Which of these 17 crystals of three elements reaches a mean nearest-neighbour distance of 1.97 Å, within 0.03 Å? Candidates are calculated singly with PET-MAD-S 1.6+D3(BJ) in UPET.

The candidates, with their known mean atomic mass:

| candidate | structure | mean atomic mass (u) |
|---|---|---|
| GaInS3 | R32 | 56 |
| AlIn3As4 | Cm | 84 |
| AlAgTe2 | I-42d | 98 |
| SnSiO4 | P-42_1m | 35 |
| InB7N8 | Cm | 19 |
| Ga2TeSe | P6_3mc | 87 |
| NaInSe2 | R-3m | 74 |
| SrV2O6 | Fm-3m | 32 |
| Zn2CdS3 | I-4m2 | 57 |
| Cd3Te2S | Cm | 104 |
| SrBi2O6 | P-31m | 67 |
| AlIn2N3 | Imm2 | 50 |
| Y3Al5N8 | Cmm2 | 32 |
| Ga2CdS4 | spinel | 54 |
| Ga2TeSe | P3m1 | 87 |
| MgCd3O4 | Amm2 | 53 |
| MgCdSe2 | P3m1 | 74 |

Earlier results for crystals of three elements show that a higher mean atomic mass mostly goes with a larger mean nearest-neighbour distance. This guides the choice.

1. Candidate 1 is Ga2CdS4, which gives 2.46 Å.
2. To bring the value down, we choose a lower mean atomic mass. InB7N8 has 19 u and gives 1.49 Å.
3. A straight line through the last two results puts the target at a mean atomic mass of about 36 u. Of the crystals left, SnSiO4 comes nearest (35 u), and it gives 1.82 Å.
4. The last two results, on a straight line, meet the target at a mean atomic mass of about 42 u. Nearest among those left: AlIn2N3, 50 u, giving 1.98 Å.

The search ends here: this crystal is the one sought, after four runs.